### Finding the pressure that gives LiScAg2Cl6 (Fm-3m) the wanted effective hole mass

At what pressure does LiScAg2Cl6 (Fm-3m) reach an effective hole mass of 1.34 mₑ, within 0.01 mₑ? To find out, I run calculations with PBE in ABINIT. For reference, the settings that can be run are 1.5, 3, 4.5 and 6 GPa. Values in between cannot be computed directly.

I start at 3 GPa, which gives 1.32 mₑ.

This is below the target. To see how the value responds, I run at 1.5 GPa as well and get 1.38 mₑ. The target of 1.34 mₑ sits between the results for 1.5 GPa and 3 GPa, two neighbouring settings, and neither result is close enough. So the search stops here without a match. The closest run is 3 GPa, which gives 1.32 mₑ. A straight line between the two results would cross the target at about 2.5 GPa.